**Finding the pressure that gives AlMo3 (Pm-3n) a wanted density**

We want the density of AlMo3 (Pm-3n) to come to 9.04 g/cm³, within 0.02 g/cm³, by changing the pressure. Calculations with r2SCAN in the unnamed code show when it does. The choice is limited to 0, 3, 6 and 12 GPa, the only settings at which runs can be made.

At 0 GPa, the first result is 8.64 g/cm³. The current value is too low. Since pressure raises the density, we choose 3 GPa, and the result is 8.75 g/cm³. A straight line through the last two runs reaches the target at about 10.9 GPa. The nearest available setting is 12 GPa, which gives 9.05 g/cm³. This is within the tolerance, so the search stops here.